**Matching a target effective hole mass within a set of crystals of space group Cm**

We want to find, among 11 crystals of space group Cm, one with an effective hole mass of 0.11 mₑ (within 0.02 mₑ). Each candidate is calculated in turn using r2SCAN in the unnamed code. The band gap values below come from earlier calculations, one for each candidate.

| candidate | band gap (eV) |
|---|---|
| AlGa2In3Sb6 | 0.31 |
| GaB4As5 | 0.78 |
| Ti2SnPb3O9 | 2.63 |
| Na3Y3Se5S | 2.34 |
| Al4SbAs2P | 1.22 |
| In4Br3Cl | 1.32 |
| Cu2HgSiSe3S | 0.37 |
| Al4Ga2As3P2N | 0.36 |
| AlGa3Hg2Se4 | 1.78 |
| AlIn2As2P | 1.13 |
| Si3GeSn2 | 0.33 |

In crystals of space group Cm, the band gap and effective hole mass have tended to move together in earlier results: a larger band gap mostly means a larger effective hole mass. That guides the search.

For the first calculation I took AlIn2As2P. The result is 0.18 mₑ.

The value is above the target. A crystal with a smaller band gap is needed, so I took Cu2HgSiSe3S (band gap of 0.37 eV), and it gives 0.27 mₑ.

Cu2HgSiSe3S does not follow the rule of thumb: its result is further from the target. So other factors besides the band gap play a role. Since the result is too high, I moved to a crystal with a smaller band gap, namely AlGa2In3Sb6 (0.31 eV), which gives 0.07 mₑ.

The value is below the target. A crystal with a larger band gap is needed, so I took Al4Ga2As3P2N (band gap of 0.36 eV), and it gives 0.28 mₑ.

That is too high, so the next candidate should have a smaller band gap: Si3GeSn2, with 0.33 eV. It gives 0.12 mₑ.

With 0.12 mₑ, Si3GeSn2 is within tolerance, and the search stops after five runs.